Adjusting biaxial strain in the (001) plane to reach a target in-plane stress in CdZnS2 (P-4m2)

To find the biaxial strain in the (001) plane at which CdZnS2 (P-4m2) has an in-plane stress of 2.30 GPa within 0.30 GPa, runs at several settings are calculated with Stillinger-Weber in LAMMPS. Calculations are available only at -2.4, -1.2, +1.2 and +2.4 %.

The calculation at +1.2 %, the first in the series, gives 1.48 GPa.

The value found up to this point is too low. More stretching needs more tensile stress, so the search moves to +2.4 %, where the result is 2.86 GPa. Neither +1.2 % nor +2.4 % gives a result within the tolerance, even though they are neighbours and the target of 2.30 GPa lies between their results. The closer one is +2.4 %, at 2.86 GPa. A straight-line estimate puts the target at about +1.9 %.